# Finding the pressure that gives ZrHfO4 (R-3m) the wanted change in volume per atom

The question here is what pressure brings the change in volume per atom of ZrHfO4 (R-3m) to −2.07 %, to within 0.08 %. Calculations with r2SCAN in VASP answer it. Calculations were possible at 1.5, 3, 4.5 and 6 GPa, and at no other settings.

Starting at 1.5 GPa gives −0.55 %. First run: an extreme setting, and the value is too high. There is nothing further out in that direction, so the search moves the other way. 3 GPa gives −1.09 %. The last two runs, joined by a straight line, hit the target at roughly 5.7 GPa. 6 GPa is the nearest setting I can use, and it gives −2.12 %. Close enough to the target of −2.07 %. Done after three runs.